Setting the band gap of GeSn3O8 (C2/m) through the biaxial strain in the (001) plane

Here is the question. At which biaxial strain in the (001) plane does the band gap of GeSn3O8 (C2/m) reach 1.37 eV, within 0.04 eV? We answer it with PBEsol calculations in Quantum ESPRESSO 7.5. The catch is that runs exist for -3, -1.5, 0, +1.5 and +3 % and for nothing in between.

Start with 0 %. The value comes out at 0.86 eV. That is too low. One run does not tell us which way to go, so we try +1.5 %. It gives 0.69 eV.

The last two runs define a straight line. That line reaches the target around −4.5 %. So we go to −3 %, which gives 1.39 eV. That result falls inside the tolerance. The search ends here, with three runs in total.